Using VASP 6.6.1 at the r2SCAN level, we search for the strain along [11-20] under uniaxial stress at which TiVN2 (R-3m) attains a transverse strain of -0.27 %, to within 0.06 %. Runs are available exclusively at -2.4, -1.2, +1.2 and +2.4 %, and no intermediate settings were examined.

At -1.2 %, the first run returns 0.30 %. The present value is too high. Because a crystal that is stretched in one direction usually shrinks across it, the appropriate next setting is +1.2 %, and this yields -0.30 %. The target of -0.27 % is reached at +1.2 %, where the value is -0.30 %. In total, two runs were needed. Interpolation indicates that exactly -0.27 % corresponds to roughly +1.08 %.